### Finding the pressure at which SrO (rock salt) reaches a given Young's modulus

At what pressure does the Young's modulus of SrO (rock salt) reach 180.32 GPa, to within 1.00 GPa? We answer this with calculations using PBEsol in Quantum ESPRESSO. We are restricted to the settings 0, 3, 6, 9 and 12 GPa, and no other runs can be performed.

A first calculation at 0 GPa yields 147.88 GPa. The first run sat at the very edge of the available settings, and its value came out too low. That leaves only one direction in which to move, so the next run uses 6 GPa. The result is 168.80 GPa. The straight line through the two latest runs meets the target at about 9.3 GPa. Taking the nearest available setting, 9 GPa, we find 177.07 GPa. Since the last step helped but fell short, we go on to 12 GPa, which gives 184.33 GPa. No available setting meets the tolerance. The target of 180.32 GPa lies between the results for the neighbouring settings 9 GPa and 12 GPa, but both miss it by too much. Of the two, 9 GPa comes closest, giving 177.07 GPa, and a straight-line interpolation between them places the target at about 10.3 GPa.